# A target Debye temperature among crystals of space group Cm that contain sulfur

One at a time, 10 crystals of space group Cm that contain sulfur are calculated with PBEsol in the unnamed plane-wave code until one gives a Debye temperature of 198 K within 5 K.

The table below lists the known mean atomic mass of every candidate.

```
candidate    mean atomic mass (u)
Ge3TeSeS                    76.09
CdAg2SnTe3S                107.71
Zn2AlAgSe3S                 66.82
Al3GaTe2S4                  53.41
Mg2ZnHgTeS3                 67.30
ZnHg3Te2S2                 123.31
Cd3HgTeSe2S                106.93
GaCd2AgSeS3                 72.20
MgZn4S2O3                   39.79
Cd3HgTe2SeS                113.01
```

The choice of candidates relies on a trend from earlier results for crystals of space group Cm that contain sulfur: a higher mean atomic mass mostly goes with a lower Debye temperature.

1. For Ge3TeSeS, the first candidate, the calculated Debye temperature is 278 K.
2. Next is CdAg2SnTe3S, whose mean atomic mass of 107.71 u is higher. Its result is 164 K.
3. Following a straight line through the last two results points to a mean atomic mass of roughly 98.28 u. The nearest candidate, Cd3HgTeSe2S with 106.93 u, gives 168 K.

The search concluded without a match. Based on the results obtained and the rule guiding the selection, the desired crystal should have a mean atomic mass between 76.09 u and 106.93 u, yet none of the remaining untried candidates falls within this range. The closest computed value, 168 K, was found for Cd3HgTeSe2S.